### Selecting among crystals that contain tin by their band gap

Our target is a band gap of 0.285 eV, within 0.050 eV, among 11 crystals that contain tin. Candidates are calculated one at a time with revPBE in the unnamed plane-wave code. The mean atomic mass is already known for every candidate and is listed below.

```
candidate      structure  mean atomic mass (u)
Si3Sn              P-4m2                  50.7
Ge5SnN8               Pm                  42.4
SiGe4SnN8            R3m                  39.2
MgIn2SnO6          P-6m2                  46.9
Ba4Zr2SnPbO12     I4/mmm                  62.5
Sn2SeS              Imma                  87.1
InSn           NiAs type                 116.8
Si2Ge3Sn              Cm                  65.5
InSn           CsCl type                 116.8
Si2Ge3Sn            Imm2                  65.5
Si2Ge3Sn              Cc                  65.5
```

Earlier work on crystals that contain tin shows that their mean atomic mass and band gap mostly move in opposite directions: a higher mean atomic mass tends to mean a smaller band gap. This informs our choice.

We begin with Si2Ge3Sn (Cm), whose band gap comes out at 0.000 eV. The result falls short of the target, which points to a lower mean atomic mass. We therefore take Si3Sn (50.7 u) and obtain 0.294 eV. This is within the tolerance of the target value, so this crystal is the one we were looking for, found after two runs.